We looked for a crystal with an elastic constant C11 of 135.6 GPa, give or take 4.0 GPa, among 11 crystals of space group I-4m2. Candidates were calculated one by one with PBEsol in SIESTA. Earlier calculations give the volume per atom of each candidate, listed below.

| candidate | volume per atom (Å³) |
|---|---|
| Al3As2P | 22.320 |
| AlGa2Sb3 | 29.269 |
| In2BSb3 | 28.755 |
| Sn4Pb | 36.730 |
| Si9Sn | 21.528 |
| AlGa2P3 | 20.535 |
| AlGa2As3 | 23.136 |
| Mg2Cd3TeS4 | 25.788 |
| In3AsP2 | 26.784 |
| NiCu2Ag | 12.452 |
| Al2GaP3 | 20.648 |

In earlier results for crystals of space group I-4m2, the ones with a larger volume per atom have mostly had a lower elastic constant C11. We use this to pick the next candidate.

The first candidate is NiCu2Ag, with an elastic constant C11 of 194.1 GPa. Too high. We move to a larger volume per atom and try Si9Sn (21.528 Å³), which gives 168.7 GPa. Since that is too high, we pick In3AsP2, whose volume per atom is larger at 26.784 Å³. Its result is 108.4 GPa. A linear estimate from the last two results points to a volume per atom of about 24.413 Å³. The closest remaining candidate is AlGa2As3, at 23.136 Å³, and it gives 134.5 GPa. That fits, so the search stops with this crystal.